For CrB2 (P6/mmm), the strain along [0001] under uniaxial stress is changed until the transverse strain is 0.080 %, within 0.020 %. All runs are done with PBEsol in GPAW 26.7.0. Only the values -1, -0.5, +0.5 and +1 % can be sampled in the calculations.

A first run at −1 % yields 0.189 %. The value is too high at this point. We moved to −0.5 %, since a crystal that is stretched in one direction usually shrinks across it. The new value is 0.093 %. This meets the target of 0.080 % within the tolerance. The search ends.